This entry records the search for a crystal, among 12 crystals that contain silicon, with a transverse speed of sound of 2.455 km/s, within 0.100 km/s. The transverse speed of sound is calculated with MACE-MPA-0 in MACE, one candidate at a time.

Each candidate is listed below with its previously known mean atomic mass.

```
candidate    structure  mean atomic mass (u)
Pt4SiGe3          I4mm                   128
FeCoRuSi         F-43m                    61
Zn2SiGeSb4          Pc                    90
Mg2SiSnN4         Aem2                    31
HfSi2GeO8         Immm                    36
Si4Ge3Pb4C5         Pm                    76
K2Si2O5         I4_1/a                    24
ZrWSiC             R3m                    79
HfIr2MoSi2      Pmn2_1                   119
HfSiGe2O8         Cmmm                    40
SiGeSn2             Pm                    85
Pt4Si3Ge            Pm                   117
```

Previous results for crystals that contain silicon suggest that the transverse speed of sound is mostly lower when the mean atomic mass is higher, and the candidates are chosen accordingly. The first candidate is FeCoRuSi, whose transverse speed of sound comes out as 3.457 km/s. With the value too high, Zn2SiGeSb4 is chosen next for its higher mean atomic mass of 90 u. The calculation returns 1.883 km/s. A linear estimate from the two most recent results places the target near a mean atomic mass of 79 u. The closest remaining candidate is ZrWSiC (79 u), which yields 2.514 km/s. The deviation from the target is within the tolerance, which identifies this crystal as the one sought.